At which share of O replaced by S does the density of ZnO (wurtzite) reach 4.8 g/cm³, within 0.1 g/cm³? We answer this with a series of HSE06 calculations in the unnamed plane-wave code. Because the runs could be performed only at 0, 12.5, 50, 75 and 100 %, the search for the wanted value is restricted to these settings.

Starting at 75 %, the calculation returns 4.4 g/cm³. The value is too low. Because one run cannot indicate the direction, a second one at 50 % is needed, and it gives 4.8 g/cm³. That is close enough to the target of 4.8 g/cm³, and the search is complete after two runs.